Biaxial strain in the (001) plane required for a chosen volume per atom in Si2GeO6 (C222)

The aim is to find the biaxial strain in the (001) plane at which Si2GeO6 (C222) has a volume per atom of 14.996 Å³ to within 0.010 Å³, using rigid-ion Morse in LAMMPS. The settings open to us are limited to -1, -0.5, 0, +0.5 and +1 %.

The run at −1 % comes out at 14.771 Å³. Because stretching a crystal usually gives it more volume, a result that is too low calls for a move towards 0 %. That run gives 14.888 Å³.

A straight line through the last two runs reaches the target at about +0.92 %. The nearest available setting is +1 %, which gives 14.998 Å³. That falls within the tolerance, which ends the search after three runs.